We want to know at which biaxial strain in the (0001) plane the mean nearest-neighbour distance of Hf3Si3N8 (R3) comes to 1.8067 Å, allowing a deviation of 0.0006 Å. Calculations with PBEsol in VASP 6.6.1 give the answer. The set of allowed settings is limited to 0, +1.5, +3 and +4.5 %.

A first calculation at +3 % yields 1.8100 Å. We know that stretching a crystal usually moves its atoms apart. With the current value too high, this points to +1.5 % as the next setting, which gives 1.8063 Å. That meets the target: at +1.5 %, the value is 1.8063 Å. Between the runs, an interpolation gives about +1.66 % as the point where the value equals 1.8067 Å exactly.